The question addressed was at which biaxial strain in the (001) plane the volume per atom of V2O5 (P2_1/m) attains 10.81 Å³, within 0.02 Å³. It was answered by LDA calculations performed with CP2K. For this search, computations are limited to the settings -2.4, -1.2, 0, +1.2 and +2.4 %.

A first calculation was made at +1.2 %, yielding 10.91 Å³.

A value that is too high has been obtained up to this point. Since stretching a crystal usually gives it more volume, the setting −1.2 % is selected next, and the result is 10.69 Å³.

Drawing a straight line through the last two points yields about +0.1 % for the target. The next run was therefore performed at 0 %, giving 10.80 Å³.

This lies within the tolerance, and the search is ended.